This entry records the search for a crystal, among 12 crystals that contain tin, with an effective electron mass of 0.10 mₑ, within 0.02 mₑ. The effective electron mass is calculated with PBE in VASP, one candidate at a time. Earlier calculations provide the minimum direct gap for every candidate, as given in the following table.

\begin{tabular}{lrr}
\hline
candidate & structure & minimum direct gap (eV) \\
\hline
ZnAl6SnN8 & Pm & 2.240 \\
MgSnO3 & Pnma & 1.989 \\
SnO2 & Pa-3 & 0.623 \\
K2SnBr6 & Fm-3m & 1.215 \\
Mg2SiSnO6 & R3 & 3.471 \\
HfMn2SnO6 & R3 & 1.148 \\
HfSnC2 & P3m1 & 1.193 \\
SnSiO4 & Imm2 & 2.639 \\
HfSn3F10 & Pmmm & 2.413 \\
SnPbO3 & C2/m & 1.597 \\
HfZn4SnO8 & P2/m & 1.572 \\
Zr2HfSnO8 & I-42m & 3.699 \\
\hline
\end{tabular}

The search is guided by earlier results for crystals that contain tin: in these, a larger minimum direct gap is mostly accompanied by a larger effective electron mass. The search begins with K2SnBr6, for which the calculated effective electron mass is 0.35 mₑ. That is too high, so the next candidate has a smaller minimum direct gap: SnO2, at 0.623 eV. It gives 0.11 mₑ. The result is within the tolerance, and the search ends with this crystal.